# MgO (rock salt): the share of Mg replaced by Zn needed for a target band gap

This search finds the share of Mg replaced by Zn that gives MgO (rock salt) a band gap of 0.877 eV, within 0.100 eV. Each run is a PW91 calculation in GPAW. Only the settings 0, 25, 50, 75 and 100 % can be computed.

The first run, at 75 %, gives 1.102 eV.

One run cannot show the direction for a value above the target. A run at 100 % is added and gives 0.818 eV.

This is within the tolerance, so the search ends.

Exactly 0.877 eV would follow at about 94.8 %, by interpolation between the runs.